The question is which biaxial strain in the (110) plane brings the density of Sr2ZrHfO6 (I4/m) to 6.639 g/cm³, within 0.010 g/cm³. Calculations with MACE-MPA-0+D3(BJ) in MACE answer it. The available settings are -3, -2, -1 and 0 %. No others can be run.

Starting at 0 % yields 6.449 g/cm³. So far the result is too low. Since stretching a crystal usually lowers its density, the next setting is −1 %. It gave 6.541 g/cm³. The linear estimate from the last two runs is about −2.1 %. The closest setting on offer is −2 %. The result is 6.632 g/cm³. This meets the target of 6.639 g/cm³ within the tolerance. The search stops after three runs.

The runs are collected below. They are listed in the order they were carried out.

| strain (%) | density (g/cm³) |
|---|---|
| 0 | 6.449 |
| −1 | 6.541 |
| −2 | 6.632 |